**Adjustment of strain along [0001] under uniaxial stress to obtain a given minimum direct gap in BaTiO3 (R3m)**

At which strain along [0001] under uniaxial stress does the minimum direct gap of BaTiO3 (R3m) come to 3.78 eV, within a tolerance of 0.02 eV? This is established through calculations with r2SCANh using VASP. The atomic positions and cell shapes were taken from earlier relaxations carried out with PBEsol. Calculations can be performed only at the following settings: -1.6, -0.8, 0, +0.8 and +1.6 %.

An initial calculation at 0 % yields 3.86 eV. The result lies above the target. Since one run alone does not show which way to go, a further calculation follows at +0.8 %. It yields 3.94 eV. Drawing a straight line through the two most recent runs gives an estimate of about -0.80 %. Of the available settings, -0.8 % lies nearest, and the run there gives 3.78 eV. The value falls within the accepted tolerance, which brings the search to an end after three runs.